Tuning the minimum direct gap of AlAs (wurtzite) by biaxial strain in the (10-10) plane

We look for the biaxial strain in the (10-10) plane that brings the minimum direct gap of AlAs (wurtzite) to 2.317 eV, to within 0.030 eV, calculating with G0W0@PBE in VASP. The geometries were not relaxed in this step, but earlier with PBEsol. The settings available for the runs were -3, -2, -1 and 0 %, and no others.

At 0 %, the first calculation gives 2.556 eV. Our first run used the outermost setting there is, and the value it gave is too high. That leaves just one side to explore, so we move on to -1 %, which yields 2.477 eV. A straight line through the last two runs reaches the target at about -3.0 %. The nearest available setting is -3 %, which gives 2.229 eV. Going by a straight line through the last two runs, the target lies at about -2.3 %. So the next run is at -2 %, the nearest possible setting, which gives 2.369 eV. The results for -3 % and -2 %, two neighbouring settings, bracket the target of 2.317 eV, but each lies outside the tolerance. The nearest is the one for -2 %, which gives 2.369 eV. A straight line between the two results crosses the target at about -2.4 %.